Cs2CdPbBr6 (P4/mmm): density as a function of biaxial strain in the (100) plane

This entry seeks the biaxial strain in the (100) plane at which Cs2CdPbBr6 (P4/mmm) has a density of 4.77 g/cm³. A deviation of 0.02 g/cm³ is accepted. The runs use r2SCAN in GPAW 26.7.0. Runs are available only at the following settings: -1.5, 0, +1.5 and +3 %.

Starting at 0 % gives a value of 4.64 g/cm³.

The result up to now is too low. The relevant fact is that stretching a crystal usually lowers its density. This points toward -1.5 %. At -1.5 % the value is 4.76 g/cm³.

The tolerance is met. The search is complete after two runs.